The task is to find the biaxial strain in the (0001) plane giving ZnHgSeS (R3m) a mean nearest-neighbour distance of 2.3752 Å, to within 0.0007 Å. Runs are done with PET-OMAD-S+D3(BJ) in UPET 0.3.1. At present, runs can be done only at -1, -0.5, 0, +0.5 and +1 %.

We start at 0 % and obtain 2.3787 Å.

The value so far is too high. Since stretching a crystal usually moves its atoms apart, the next run used -0.5 %, which gave 2.3751 Å.

That lies within tolerance of the target of 2.3752 Å. The search ends after two runs.